Finding the biaxial strain in the (10-10) plane that gives WS2 (R3m) a chosen band gap

Wanted is the biaxial strain in the (10-10) plane at which the band gap of WS2 (R3m) comes to 1.148 eV, give or take 0.010 eV. The answer comes from calculations with SCAN in GPAW 26.7.0. The crystal structures used here were relaxed beforehand with PBE+D3(BJ). The available settings are limited to -2, -1, 0, +1 and +2 %.

The search begins at 0 %, which gives 1.046 eV. This is below the target. To learn which way to go, a second run is made at −1 %. It gives 0.980 eV. The linear estimate from the last two runs is about +1.5 %. The next run uses the nearest available setting, +2 %, and gives 1.148 eV. This is within the tolerance of the target. The search ends with three runs in total.

The following table gives all runs in sequence.

```
strain (%)  band gap (eV)
0                   1.046
−1                  0.980
2                   1.148
```